This part looks for the biaxial strain in the (0001) plane that gives CaZn2Sb2 (P-3m1) a density of 5.294 g/cm³, within 0.010 g/cm³. All runs use SevenNet-l3i5 in SevenNet. The workflow supports runs at -2, -1, 0, +1 and +2 % and at no other settings.

At 0 %, the first run gives 5.247 g/cm³. With the value too low at this point, the physics helps: stretching a crystal usually lowers its density. Following that, the next setting is −2 %, which gave 5.353 g/cm³.

A linear estimate based on the last two runs gives about −0.9 %. The closest available choice is −1 %, which yields 5.300 g/cm³. With that, the result is within the tolerance and the search is done.